## Finding the pressure at which Si2PbC3 (P3m1) attains a chosen mean nearest-neighbour distance

The aim here is to find at which pressure the mean nearest-neighbour distance of Si2PbC3 (P3m1) comes to 1.9237 Å, within 0.0010 Å. I answer this with PBEsol calculations in VASP 6.6.1. Calculations can be carried out only at the following settings: 0, 1.5, 3 and 6 GPa.

The first run, at 0 GPa, gave 1.9258 Å. It is known that pressure usually brings the atoms closer together. As my value so far was too high, I moved to 3 GPa, where the calculation gave 1.9164 Å.

Since the results at 0 GPa and 3 GPa bracket the target, I chose 1.5 GPa, which lies between them. It gave 1.9210 Å. Neither 0 GPa nor 1.5 GPa brought the result within the tolerance, although these adjacent settings bracket the target of 1.9237 Å. The best of the two is 0 GPa, at 1.9258 Å. By linear interpolation, the target would be met at approximately 0.7 GPa.